We want to find the share of S replaced by Se at which LiS (P6_3/mmc) has a volume per atom of 16.8 Å³, within 0.1 Å³. To find it, we use calculations with PET-OMat-S, carried out in UPET. Calculations are available only at the following settings: 0, 25, 50, 75 and 100 %.

The search begins at 25 %, where the result is 17.1 Å³.

The value is too high. Since one run cannot tell us in which direction to move, we try a second setting, 0 %, and obtain 16.4 Å³.

The results for 0 % and 25 % enclose the target of 16.8 Å³. These two settings are neighbours, so there is nothing in between to try, and neither result lies within the tolerance. The closest result is the one for 25 %, namely 17.1 Å³. On a straight line between the two, the target corresponds to roughly 14 %.